# YNiSb (half-Heusler): density as controlled by biaxial strain in the (001) plane

The question addressed here is what biaxial strain in the (001) plane gives YNiSb (half-Heusler) a density of 7.559 g/cm³, to within 0.020 g/cm³. Each step is a calculation with PBEsol, carried out in GPAW 26.7.0. The available settings are limited to -3.6, -2.4, -1.2 and 0 %.

Starting at 0 %, the value obtained is 7.283 g/cm³. The current value is too low, and stretching a crystal usually lowers its density. The search therefore continued with −1.2 %, which produced 7.418 g/cm³. Drawing a straight line through the last two results puts the target near −2.5 %. At −2.4 %, the nearest setting available, the value is 7.555 g/cm³. This meets the target within the tolerance, and the search finished after three runs.